For SrSc2NbO6 (R32), the pressure is varied until the calculated change in volume per atom equals -3.454 % within 0.200 %. All runs use PBEsol in the unnamed plane-wave code. Calculations are available only at the settings 1.5, 3, 4.5 and 6 GPa.

Starting at 3 GPa, the calculation produces -2.364 %.

Since the result is too high and its dependence on the setting is not yet known, a second calculation is made at 1.5 GPa, giving -1.231 %.

A linear estimate from the last two results places the target near 4.4 GPa. The closest setting that can be used is 4.5 GPa, and it yields -3.415 %.

The result falls within the tolerance, which ends the search after three runs.